The aim is to find, among 14 crystals of three elements, a crystal whose maximum zone-centre phonon frequency without LO shift is 710.32 cm⁻¹ within 30.00 cm⁻¹. Each candidate is calculated in turn with LDA in Quantum ESPRESSO. The table below gives the volume per atom of each candidate. All values come from earlier calculations.

\begin{tabular}{lr}
\hline
candidate & volume per atom (Å³) \\
\hline
Li2AgPd (Heusler) & 12.9 \\
LiGaO2 (P4/mmm) & 8.0 \\
Al4AsP3 (R3m) & 20.6 \\
ZnCdTe2 (R3m) & 30.0 \\
YInAu2 (Heusler) & 19.7 \\
BaTiS3 (R3m) & 21.1 \\
BaTiO3 (P4mm) & 12.4 \\
SrHF (half-Heusler) & 15.2 \\
YInCu2 (Heusler) & 16.8 \\
B2AsN (P-4m2) & 9.3 \\
BaClF (half-Heusler) & 25.2 \\
HfInPd2 (Heusler) & 16.7 \\
LiNbO3 (R3c) & 10.2 \\
GaAlN2 (P-6m2) & 10.2 \\
\hline
\end{tabular}

Earlier results are available for crystals of three elements. They show that the maximum zone-centre phonon frequency without LO shift mostly falls as the volume per atom rises, so a larger volume per atom points to a lower maximum zone-centre phonon frequency without LO shift. This guides the selection.

Starting with Li2AgPd, the result is 439.79 cm⁻¹. Since the value is too low, LiGaO2 is taken next for its smaller volume per atom of 8.0 Å³. The result is 693.12 cm⁻¹. This crystal is the one that was sought. Its value matches the target of 710.32 cm⁻¹ within the tolerance.